The question for Ru (hcp) is at which pressure its mean nearest-neighbour distance reaches 2.596 Å, within 0.002 Å. I am answering it with PBEsol calculations in VASP 6.6.1. My runs are restricted to 0, 4, 8, 12 and 16 GPa.

My first calculation was at 0 GPa. The result is 2.632 Å. The value so far was too high. Since pressure usually brings the atoms closer together, I moved to 8 GPa, on the side this points to, and obtained 2.614 Å.

On a linear estimate through the last two runs, the target lies at about 16.0 GPa. I used 16 GPa, the nearest available, and obtained 2.597 Å. With that, the target of 2.596 Å is met within the tolerance, after three runs in total.